### Finding the share of Cl replaced by Br at which CsSrCl3 (Cm) reaches a given band gap

At which share of Cl replaced by Br does CsSrCl3 (Cm) have a band gap of 6.00 eV, within 0.05 eV? The calculations below, done with HSE06 in VASP 6.6.1, answer this. The structures used here were relaxed beforehand with PBEsol. Runs are possible only at 0, 33.3, 66.7 and 100 %.

The first setting is 100 %. The result is 5.48 eV. With the first run at the limit of the range giving a value that was too low, every remaining setting lies on one side of it. Next in line was 66.7 %, which gave 5.67 eV. The linear estimate from the last two runs is about 9 %. The closest setting available is 0 %, giving 6.46 eV. From a straight line through the last two points, the target falls at about 39 %. At 33.3 %, the nearest setting, the result is 6.02 eV. The result is within the tolerance. The search is finished after four runs.